## Setting the maximum zone-centre phonon frequency without LO shift of SiBPN4 (R3) by adjusting the biaxial strain in the (10-10) plane

This page records a search for the biaxial strain in the (10-10) plane at which the maximum zone-centre phonon frequency without LO shift of SiBPN4 (R3) comes to 1248.82 cm⁻¹, with a tolerance of 9.00 cm⁻¹. All runs use PBEsol in the unnamed code. Only the settings 0, +1.5, +3 and +4.5 % are available for runs.

At 0 %, the first value obtained is 1366.06 cm⁻¹.

The first setting tried sits at the edge of the range, and the result was too high. Only settings on one side are left to try. +3 % comes next and yields 1252.67 cm⁻¹.

That is close enough to the target of 1248.82 cm⁻¹, and the search stops after two runs.